This section looks among 15 sheets that contain selenium for one whose electron affinity lies within 0.05 eV of 4.00 eV. Each candidate was calculated in turn with PBE+D3(BJ) in Quantum ESPRESSO 7.5.

For each candidate, the band gap was already available from earlier calculations. These values are as follows.

```
candidate                              form  band gap (eV)
Bi2Sb4Te6Se3                       2 layers            0.5
GaSe          turned 180°, Se over a hollow            1.4
InSe                   parallel, Se over Se            1.2
As4Se3S3                       single layer            0.9
InCuP2Se6                      single layer            0.6
GeSn3Se8                           2 layers            0.3
Bi2Se3                             3 layers            0.4
ZnBi2Se4                           2 layers            0.5
GeSnSe4                            2 layers            0.0
Sb4Te5Se                           2 layers            0.4
AlAuSe2                            2 layers            0.5
Bi2Sb4Te3Se6                       2 layers            0.5
BiSb3Te3Se3                        2 layers            0.3
BiSb3Te2Se4                        2 layers            0.5
SnSe2                  parallel, Se over Se            0.7
```

Among sheets that contain selenium, a larger band gap has mostly gone with a smaller electron affinity in earlier results. This guided the choice of candidates.

I began with Bi2Se3, which gave 5.09 eV.

This is too high, so I turned to a crystal with a larger band gap: InSe, whose band gap is 1.2 eV. It gave 4.52 eV.

To bring the value down, I chose GaSe, whose band gap is larger at 1.4 eV. Its result was 4.03 eV.

This crystal is the one that was sought, and the search ended after three runs.